### Finding the biaxial strain in the (001) plane that gives In2SeS (Pmn2_1) a chosen effective electron mass

At what biaxial strain in the (001) plane does the effective electron mass of In2SeS (Pmn2_1) come to 0.404 mₑ, within 0.007 mₑ? To answer this, we carried out PBE+D3 calculations with SIESTA. All structures were taken from an earlier relaxation with r2SCAN. Only the settings -1.6, -0.8, 0, +0.8 and +1.6 % are accessible in these calculations.

We started at 0 %, which gives 0.308 mₑ. This is too low, and a single run does not show in which direction to move, so a second run was made at +0.8 %. It gives 0.332 mₑ. The last step helped but was not large enough. A run further on, at +1.6 %, gives 0.407 mₑ. This value is close enough to the target of 0.404 mₑ, and no further runs are needed. An interpolation between the runs places the exact target of 0.404 mₑ at about +1.568 %.